We looked for a crystal with a formation energy of 0.0948 eV/atom, give or take 0.0100 eV/atom, among 9 crystals of space group P-6m2 that contain lead. Candidates were calculated one by one with PET-OMat-S in UPET. The table below lists the mean nearest-neighbour distance of each candidate, as found in earlier calculations.

\begin{tabular}{lr}
\hline
candidate & mean nearest-neighbour distance (Å) \\
\hline
Fe12SnPbBi2 & 2.554 \\
Pb4Se3S & 2.985 \\
Si3GePb2 & 2.522 \\
ZrCo6Si2Pb4 & 2.610 \\
Ni2HgPb & 2.673 \\
Ge3Pb & 2.558 \\
La2Zn6SiPb3 & 2.876 \\
V3Mn3Pb2 & 2.530 \\
La2Zn6Si3Pb & 2.724 \\
\hline
\end{tabular}

Earlier results for crystals of space group P-6m2 that contain lead show that those with a larger mean nearest-neighbour distance mostly have a lower formation energy. This helps decide which candidate to try next.

First up is V3Mn3Pb2. Its formation energy comes out at 0.2584 eV/atom. The result is above the target, so the next candidate should have a larger mean nearest-neighbour distance. ZrCo6Si2Pb4, with 2.610 Å, comes out at 0.1640 eV/atom. Going by a linear estimate through the last two results, the target needs a mean nearest-neighbour distance of about 2.669 Å. Next is Ni2HgPb, closest at 2.673 Å, which gives 0.0961 eV/atom. This crystal is the one we were after, and the search ends.